### Using pressure to adjust the minimum direct gap of ZnS (wurtzite)

The question is this. At which pressure does the minimum direct gap of ZnS (wurtzite) reach 2.36 eV, within 0.04 eV? We answer it with calculations using PBE in PySCF. Before these calculations, each structure had been relaxed with PBEsol. Only a fixed set of settings can be run: 0, 4, 8 and 16 GPa.

We start at 0 GPa. The result is 2.29 eV. The opening run, at one extreme of the settings, fell short of the target. Because of this, only settings on one side are left. We try 8 GPa next and obtain 2.66 eV.

With the target between the results at 0 GPa and 8 GPa, the obvious next step is 4 GPa. It yields 2.49 eV. The settings 0 GPa and 4 GPa are neighbours, and the target of 2.36 eV lies between their results. Neither result is within the tolerance, though. The closest is 0 GPa, with 2.29 eV. A straight line between the two results reaches the target at about 1.4 GPa.